At which share of Se replaced by S does the formation energy of Pb2TeSe (Cm) reach −0.5808 eV/atom, within 0.0010 eV/atom? Calculations with r2SCAN in VASP answer this. Calculations are available only at the following settings: 0, 33.3, 66.7 and 100 %.

At 0 %, the result is −0.5865 eV/atom.

Starting at an extreme setting gave a value below the target. The remaining candidates therefore all lie on one side, and 33.3 % is tried next. The result is −0.5804 eV/atom.

That falls within the tolerance, which ends the search. It took two runs in total.